Which of 15 crystals that contain hafnium has a mean nearest-neighbour distance of 2.614 Å, within 0.030 Å? The mean nearest-neighbour distance is calculated for one candidate at a time with WC in SIESTA 5.4.2. The table lists the known mean atomic mass of every candidate.

\begin{tabular}{lr}
\hline
candidate & mean atomic mass (u) \\
\hline
ZrHfGe2 (Pmmn) & 103.74 \\
Hf2GeSnO8 (Cmm2) & 56.36 \\
HfPbO3 (R3m) & 86.74 \\
Hf2TaC (Imm2) & 137.49 \\
Zr2HfVS8 (C222) & 55.70 \\
HfSi2SnO8 (I-4m2) & 40.11 \\
HfTiO4 (P2\_1/c) & 48.39 \\
HfBeSi (P6\_3/mmc) & 71.86 \\
HfNb5N6 (Cmmm) & 60.59 \\
ZrHf2GeO8 (Pmm2) & 54.07 \\
Hf3Nb2SiN6 (P-3m1) & 69.45 \\
ZrHfSe4 (Pc) & 97.60 \\
HfNbCN (P-6m2) & 74.35 \\
Sr2ZrHfO6 (Amm2) & 54.09 \\
Hf2TiC3 (I4/mmm) & 73.48 \\
\hline
\end{tabular}

The choice is guided by earlier results for crystals that contain hafnium, in which the mean nearest-neighbour distance is mostly larger where the mean atomic mass is higher.

The first calculation, of Hf2TiC3, yields 2.215 Å.

Since the value is too low, ZrHfGe2 follows, with its higher mean atomic mass of 103.74 u. The result is 2.732 Å.

A straight line through the last two results puts the target at a mean atomic mass of about 96.83 u. Of those left, ZrHfSe4 comes nearest (97.60 u) and gives 2.628 Å.

It is thus the crystal sought, found after three runs.